# Finding the biaxial strain in the (0001) plane that gives Sc4InN5 (R-3m) a wanted minimum direct gap

For Sc4InN5 (R-3m) I look for the biaxial strain in the (0001) plane that brings the minimum direct gap to 1.354 eV within 0.010 eV. The runs are PBE calculations done in Quantum ESPRESSO 7.5. I can only run calculations at the following settings: -3, -2, -1 and 0 %.

I start at 0 % and obtain 1.428 eV. I began at an extreme setting, and the value came out too high. That leaves the settings on a single side, and of these I take -2 % next. The result is 1.273 eV. From the last two runs, a straight line points to about -1.0 %. At -1 %, the nearest available setting, the result is 1.353 eV. This is within the tolerance, so I stop here.

All runs mentioned above appear in the following table in the order of their making.

| strain (%) | minimum direct gap (eV) |
|---|---|
| 0 | 1.428 |
| -2 | 1.273 |
| -1 | 1.353 |